To see at which thickness of a film with (11-20) faces CdS (wurtzite) attains an electron affinity of 4.320 eV, within 0.020 eV, we run a sequence of calculations with PBEsol in VASP 6.6.1. We should keep in mind that runs can only be made at the following settings: 6.2, 8.3, 10.3 and 12.4 Å.

The first run, at 12.4 Å, gives 4.436 eV. With the first run at one end of the range and its value too high, there is only one direction left to search. 10.3 Å comes next and yields 4.330 eV. With 4.330 eV at 10.3 Å, the target is met. In total we needed two runs.